Suppose we want a crystal with an effective hole mass of 0.41 mₑ, give or take 0.09 mₑ, among 12 crystals that contain oxygen. We calculate the effective hole mass of the candidates one by one with PBEsol, using GPAW 26.7.0.

For each candidate, the minimum direct gap is known from previous calculations. These values are collected here.

```
candidate   structure  minimum direct gap (eV)
NaMgVO4          Cmcm                    3.616
V2PbO6           Pnma                    2.015
ZrSnPb2O6         R3m                    2.920
Si2GePbO8        C2/m                    1.332
CaAlPO         P6_3mc                    2.914
Ba2ZnGe2O7    P-42_1m                    3.210
NbBiO4           Cmmm                    1.290
ScPb2SbO6      P4/mmm                    2.153
Si2CO6             C2                    6.345
AlCdNO         Pmc2_1                    1.455
La2SeO2         P-3m1                    2.489
BaGeO3         P6_3mc                    3.541
```

A useful guide here comes from earlier results for crystals that contain oxygen. In these, a larger minimum direct gap is mostly found together with a larger effective hole mass, and we chose candidates accordingly. We start with ZrSnPb2O6. Its effective hole mass is 0.86 mₑ. We need to bring the value down, so the next crystal should have a smaller minimum direct gap. We pick La2SeO2 (2.489 eV) and get 0.96 mₑ. With La2SeO2, the value went the wrong way, contrary to what the rule of thumb suggests. Evidently the minimum direct gap alone does not decide the outcome. We carry on. Since we are above the target, we look for a smaller minimum direct gap. For AlCdNO it is 1.455 eV, and the result is 1.05 mₑ. Against the rule of thumb, AlCdNO takes us further from the target. The minimum direct gap is clearly not the whole story, but the search goes on. Since we are above the target, we look for a smaller minimum direct gap. For NbBiO4 it is 1.290 eV, and the result is 0.35 mₑ. So this is the crystal that was sought, and the search ends at this point.